Screening crystals that contain yttrium by Fermi velocity

Among 8 crystals that contain yttrium, the search looks for a Fermi velocity of 4.42 ×10⁵ m/s, within 0.10 ×10⁵ m/s. Each candidate receives its own calculation with WC in SIESTA. Each candidate already has a calculated volume per atom from earlier work, listed here:

```
candidate          volume per atom (Å³)
YPd3 (Cu3Au type)                 16.79
YAg (CsCl type)                   22.81
YZrHf2 (Pmm2)                     23.58
YC2 (I4/mmm)                      13.50
YHg (CsCl type)                   24.07
YB2 (P6/mmm)                      11.89
YZn (CsCl type)                   21.67
YTl (CsCl type)                   26.27
```

In earlier results for crystals that contain yttrium, the Fermi velocity is mostly lower when the volume per atom is larger. The candidates are chosen with this in mind.

YB2 comes first and gives 6.15 ×10⁵ m/s. Since the value lies above the target, the search picks YPd3, whose volume per atom of 16.79 Å³ is larger. It gives 4.38 ×10⁵ m/s. This crystal meets the target of 4.42 ×10⁵ m/s, so no further candidate follows.